This search looks for the thickness of a film with (10-10) faces at which BeO (wurtzite) reaches an ionisation energy of 7.134 eV, within 0.004 eV. I ran the calculations with PBEsol in VASP. Only the settings 4.7, 9.3, 14 and 18.7 Å are open to me for calculations.

I began with a run at 4.7 Å, which gave 6.946 eV. Because the first result was too low at the extreme setting, only one side of the range is left to search. I took 9.3 Å next and obtained 7.110 eV. The value moved the right way, but not enough. The next run, at 18.7 Å, gave 7.132 eV. The result lies within the tolerance of the target, so no further runs are needed.